Here is our question. At which biaxial strain in the (0001) plane does the minimum direct gap of HfSnSe2S2 (P3m1) reach 1.94 eV, within 0.01 eV? We answer it with G0W0@PBE calculations in VASP 6.6.1. All structures had been relaxed in advance. That relaxation used PBE+D3(BJ), a different method. Only the following settings can be chosen for a run: -3, -1.5, 0, +1.5 and +3 %.

We begin at 0 %. The first run gives 1.87 eV. The target is higher than this. With only one run, the direction is unknown. So we also calculate at +1.5 %, which yields 1.94 eV. We have hit the target within the tolerance. The search is over.